We look for the biaxial strain in the (0001) plane at which Ge2Sb2Te5 (P-3m1) has a mean nearest-neighbour distance of 2.9672 Å (to within 0.0010 Å), using r2SCAN+rVV10 in VASP 6.6.1. Runs can be performed at -2.25, -1.5, -0.75 and 0 %, but not at any intermediate setting.

A first run at 0 % gives 2.9756 Å. Given that stretching a crystal usually moves its atoms apart, we step from a result that is too high to -1.5 %. There we find 2.9577 Å. A straight line through the last two runs reaches the target at about -0.70 %. The nearest available setting, -0.75 %, gives 2.9669 Å. That result meets the target of 2.9672 Å within the tolerance, and we stop after three runs.